# On the dependence of the density of InP (zinc blende) on share of In replaced by Ga

At which share of In replaced by Ga does the density of InP (zinc blende) reach 4.52 g/cm³, within 0.03 g/cm³? Calculations with PET-OMAD-S in UPET 0.3.1 are used to answer this. Calculations are available at 0, 25, 50, 75 and 100 % and at no other settings.

We begin at 75 %, where the calculation yields 4.35 g/cm³.

With only one value, and that one below the target, the direction of the next step is not yet known. A run at 25 % is therefore added, giving 4.65 g/cm³.

A straight line through the last two runs reaches the target at about 47 %. The nearest available setting is 50 %, which gives 4.51 g/cm³.

The target of 4.52 g/cm³ is thereby met within the tolerance, after three runs in all.